## Screening of crystals of two elements for a chosen density

I wanted to find which of 14 crystals of two elements has a density of 9.89 g/cm³, within 0.20 g/cm³, calculating the density for one candidate at a time with r2SCAN+D3(BJ) in VASP. For every candidate, the mean atomic mass was known beforehand. It is listed below.

```
candidate    structure  mean atomic mass (u)
NaCl         rock salt                    29
CoO          CsCl type                    37
InSe         rock salt                    97
BeS        zinc blende                    21
CF4                 P1                    18
H4C                 P1                     3
NiO          rock salt                    37
NdTe         rock salt                   136
HfSb2           P4/nmm                   141
SiF               R-3m                    24
BaCu         rock salt                   100
TiCd            P4/nmm                    80
SiC           wurtzite                    20
GaF        zinc blende                    44
```

Earlier results for crystals of two elements show that those with a higher mean atomic mass mostly have a higher density. I use this to guide the choice.

I started with H4C and obtained 0.53 g/cm³. To bring the value up, I picked HfSb2, with a higher mean atomic mass (141 u), and got 9.83 g/cm³. The calculation for HfSb2 gave 9.83 g/cm³, which meets the target of 9.89 g/cm³. The search took two runs.